Finding the biaxial strain in the (001) plane that gives CsO2 (I4/mmm) a chosen strain normal to the plane

For CsO2 (I4/mmm), I searched for the biaxial strain in the (001) plane that gives a strain normal to the plane of −0.14 % within 0.03 %, using calculations with r2SCAN in the unnamed code. Runs were possible only at -2, -1, +1 and +2 %, so I had to choose from these values.

I started at −2 % and got 0.33 %.

Because a crystal that is stretched in a plane usually gets thinner across it, and my value was too high, I tried +1 % next and obtained −0.14 %. Because this result is within the tolerance of the target, I did not need any further runs.